For GaP (wurtzite), the shear strain between [0001] and [11-20] is varied until the mean nearest-neighbour distance equals 2.3886 Å within 0.0009 Å. Each run is a revPBE calculation in VASP. Calculations can be carried out for 0, +1.8, +3.6 and +5.4 % only, and at no other setting.

At 0 %, the first result is 2.3951 Å.
First run at an extreme setting: value too high. Remaining settings are all on one side. Next run: +1.8 %, result 2.3902 Å.
The step was too small. Going further, to +3.6 %, gives 2.3857 Å.
The results for the adjacent settings +1.8 % and +3.6 % enclose 2.3886 Å, yet each lies outside the tolerance. The closest result belongs to +1.8 % and amounts to 2.3902 Å. Joining the two results by a straight line gives an estimate of about +2.4 % for the target.